# Strain along [0001] under uniaxial stress as a control on the transverse strain of Mg6ZnS7 (R-3m)

I now ask what strain along [0001] under uniaxial stress brings the transverse strain of Mg6ZnS7 (R-3m) to -0.435 %, allowing a tolerance of 0.050 %. To find out, I carried out a series of PBEsol calculations in VASP 6.6.1. Calculations are available only at the following settings: -2, -1, +1 and +2 %.

The first run, at -1 %, gives 0.232 %. The value so far is too high. Since a crystal that is stretched in one direction usually shrinks across it, I move to +1 %, which gives -0.219 %.

On a linear estimate from the last two runs, the target lies at about +2.0 %. The next run was therefore at +2 %, which is as close as the settings allow, and it gives -0.427 %. The result falls within the tolerance, and three runs were enough to reach it.